Which of 9 crystals that contain iridium has a density of 14.646 g/cm³, to within 0.300 g/cm³? To answer this, the density is calculated with r2SCAN in the unnamed plane-wave code for one candidate at a time.

Each candidate is listed below with its mean atomic mass, which does not need to be calculated.

```
candidate,structure,mean atomic mass (u)
TiAlIrRu,F-43m,92.03
Ir2CS,P6_3/mmc,107.13
GaIr,Pnma,130.97
AgIr,WC type,150.05
BaSrIrO4,I4mm,68.74
VIr4W3,Imm2,171.42
YIr2,cubic Laves,157.78
PtRhIr2,I4/mmm,170.61
Nb2PtIrW4,Pm,163.56
```

Previous results for crystals that contain iridium indicate that the density is mostly higher where the mean atomic mass is higher. This relation informs the selection. For TiAlIrRu, the first candidate, the calculation yields 10.985 g/cm³. To raise the result, the search moves to a higher mean atomic mass, selecting GaIr (130.97 u). The value obtained is 14.408 g/cm³. This crystal is therefore the one sought, and the search ends.